# The lattice parameter c of La2Al3Ga3Pd4 (P6/mmm) as a function of the share of Pd replaced by Pt

We look for the share of Pd replaced by Pt that brings the lattice parameter c of La2Al3Ga3Pd4 (P6/mmm) to 8.3159 Å, with a tolerance of 0.0050 Å. The calculations use PET-MAD-S 1.6 as implemented in UPET. The choice is restricted to the settings 0, 25, 50, 75 and 100 %, since runs are possible at these values only.

The search begins at 50 %, with a result of 8.3817 Å. The result lies above the target. To learn which way to go, we add a run at 0 %, which gives 8.4167 Å. That moved away from the target, so we turn around and try 75 %, which yields 8.3461 Å. That moved toward the target without reaching it, so the next run goes further, to 100 %, and gives 8.3142 Å. Since this lies within the tolerance, no further runs are needed. Interpolated between the runs, the exact target of 8.3159 Å falls at approximately 98.7 %.